The thickness of a film with (110) faces that gives Na2Se (antifluorite) a chosen ionisation energy

At which thickness of a film with (110) faces does the ionisation energy of Na2Se (antifluorite) reach 4.790 eV? A deviation of 0.003 eV is allowed. The runs use r2SCAN in GPAW 26.7.0. The settings at which a calculation may be performed are restricted to 4.8, 9.7, 14.5 and 19.3 Å.

At 14.5 Å, the first run yields 4.797 eV.

This is too high. One run does not show which way to go. So the second run is at 4.8 Å. It gives 4.553 eV.

The results at 4.8 Å and 14.5 Å bracket the target. A run at 9.7 Å lies in between. It gives 4.790 eV.

The target is met within the tolerance. That ends the search after three runs.